Biaxial strain in the (0001) plane needed for a given band gap in WMoTe2SeS (P3m1)

Target: a band gap of 0.423 eV ± 0.009 eV for WMoTe2SeS (P3m1). Setting varied: biaxial strain in the (0001) plane. Method: PBEsol, run in PySCF. All calculations use structures relaxed earlier with rev-vdW-DF2. Runs are possible only at the following settings: 0, +0.5, +1 and +1.5 %.

The search starts at 0 %, which gives 0.461 eV.

Since the first run sat at one end of the range and came out too high, only the settings on the opposite side are left. +0.5 % is next and gives 0.426 eV. The target 0.423 eV is met within the tolerance, and the search ends.